We search for the share of Ni replaced by Pt that brings the maximum atomic spin moment of FeNi3 (Cu3Au type) to 3.17 μB, within 0.01 μB, using PBEsol calculations in the unnamed code. Only the settings 0, 33.3, 66.7, 83.3 and 100 % are accessible to the calculations.

At 33.3 %, the first run yields 3.03 μB.

Too low, and the direction is not yet known. A probe at 66.7 % gives 3.17 μB.

With the target of 3.17 μB met within tolerance, no further run is needed. The search took two runs.